Finding a match for a specified minimum direct gap among crystals that contain antimony

We searched among 11 crystals that contain antimony for one with a minimum direct gap of 0.54 eV, within 0.07 eV, calculating the minimum direct gap with TASK in GPAW for one candidate at a time. The structures entering the calculations were taken from an earlier relaxation with r2SCAN.

As a guide to the search, the table below lists the mean atomic mass of each candidate, which is already known.

| candidate | structure | mean atomic mass (u) |
|---|---|---|
| YPtSb | half-Heusler | 135 |
| K2Mg2SbP | P4mm | 47 |
| Ca2AgSb | Heusler | 77 |
| LiZnSb | P6_3mc | 65 |
| Ga2SbAs | Pmn2_1 | 84 |
| BaMnSbF | P4/nmm | 83 |
| Na2Mg2SbP | P4mm | 41 |
| In4SbP3 | Amm2 | 84 |
| Na3Sb | P6_3/mmc | 48 |
| Ga4SbP3 | P-43m | 62 |
| Al4SbP3 | Amm2 | 40 |

For crystals that contain antimony, a higher mean atomic mass has mostly been found alongside a smaller minimum direct gap in earlier results, which informed the order in which candidates were examined. For the first candidate, Na3Sb, we obtain a minimum direct gap of 2.20 eV. The value exceeds the target, and we therefore selected Ga2SbAs, whose mean atomic mass of 84 u is higher. Its calculation gives 0.81 eV. As the value lies above the target, the search continued with YPtSb, which has a higher mean atomic mass of 135 u and gives 0.54 eV. This candidate is accordingly the crystal in question, which brought the search to an end.